Picking one of the crystals of two elements by its bulk modulus

Among 12 crystals of two elements, which one comes to a bulk modulus of 28.6 GPa, within 4.0 GPa? To find out, revPBE+D3(BJ) calculations are run in CP2K, one crystal at a time.

Earlier calculations give the following values of volume per atom for the candidates.

```
candidate    structure  volume per atom (Å³)
CdSe       zinc blende                28.352
AlAs         rock salt                17.389
InAs       zinc blende                28.370
AlN          rock salt                 7.990
AlP          rock salt                15.186
AgSe3            Im-3m                20.296
CdO           wurtzite                16.786
ZnO           wurtzite                12.184
GaAs       zinc blende                22.600
AlSb          wurtzite                28.471
InSe          P6_3/mmc                29.020
MgO          rock salt                 9.421
```

For crystals of two elements, earlier results suggest that volume per atom and bulk modulus move in opposite directions: a larger volume per atom usually means a lower bulk modulus. This is how the candidates are chosen. First calculated: AlN, giving 270.1 GPa. Too high, so a larger volume per atom is wanted next. InSe, with 29.020 Å³, gives 30.5 GPa. That matches the target 28.6 GPa within the tolerance, and the search ends after two runs.